## Adjusting pressure to reach a chosen change in volume per atom in PtS (P4_2/mmc)

I wanted to find the pressure at which the change in volume per atom of PtS (P4_2/mmc) reaches -4.74 %, within 0.20 %, using PBEsol calculations in VASP. Only the settings 2.5, 5, 7.5 and 10 GPa are open to me for calculations.

At 10 GPa, the first result was -6.19 %.

I started at the end of the available range and got a value that was too low. That leaves only the settings on one side, and I continued with 7.5 GPa, which gave -4.80 %.

The result lies within the tolerance of the target, so no further runs are needed.